# Finding the right strain along [001] under uniaxial stress for a chosen volume per atom in DyAs (rock salt)

We look for the strain along [001] under uniaxial stress that gives DyAs (rock salt) a volume per atom of 24.24 Å³, within 0.03 Å³. Each run is a SevenNet-l3i5 calculation in SevenNet 0.13.0. Runs were possible at a fixed set of settings only. These were -3, -2, -1 and 0 %.

The search begins at 0 %, with a result of 24.73 Å³.

The current value is too high. Here the physics helps, since stretching a crystal usually gives it more volume. The next setting is therefore −1 %. It gives 24.57 Å³.

A linear estimate puts the target at roughly −3.1 %. We try −3 %, the nearest setting, and get 24.23 Å³.

That meets the target of 24.24 Å³, so the search is over.